The aim is to find the biaxial strain in the (10-10) plane at which GaS (R-3m) has a volume per atom of 22.72 Å³, to within 0.07 Å³. Calculations use HSE06+D3 in VASP. Calculations can be done at -2, -1, 0, +1 and +2 % only, which sets the resolution of the answer.

The first run, at -1 %, gives 21.67 Å³. Setting 0 % is tried next and gives 22.06 Å³. The choice follows from the last result being too low, since stretching a crystal usually gives it more volume. A linear estimate from the last two runs puts the target near +1.7 %. We run at +2 %, the closest available setting, and obtain 22.75 Å³. With 22.75 Å³ at +2 %, the target of 22.72 Å³ is met after three runs.